Searching crystals that contain oxygen for a target density

We seek a crystal among 9 crystals that contain oxygen with a density of 6.4 g/cm³, within 0.1 g/cm³. The density is computed for one candidate at a time. The calculations use SevenNet-0 in SevenNet.

The following table shows the mean atomic mass for each candidate. These values are known in advance.

```
candidate   structure  mean atomic mass (u)
HfO2         P4_2/mnm                  70.2
Sc2TaNbO8        Immm                  41.0
ZrNiO3            R-3                  39.6
ZrSiO4           Pmmm                  30.6
Ba2TiRuO6        Amm2                  52.0
BaAl2SnO6         R32                  40.6
ZrSiGeSnO8       Pmmm                  36.6
MgSnB2O6          R-3                  26.1
SrNbAl2O6         R32                  33.0
```

Earlier results for crystals that contain oxygen show a pattern. Those with a higher mean atomic mass mostly have a higher density. This guides the choice.

1. First candidate: ZrSiGeSnO8, with a density of 5.5 g/cm³.
2. The value falls short of the target. We pick a higher mean atomic mass. Sc2TaNbO8 has 41.0 u and yields 5.5 g/cm³.
3. The result lies below the target. So we move to a higher mean atomic mass. Ba2TiRuO6, with 52.0 u, gives 6.5 g/cm³.

Ba2TiRuO6 gives 6.5 g/cm³, which meets the target. The answer is Ba2TiRuO6, after three runs.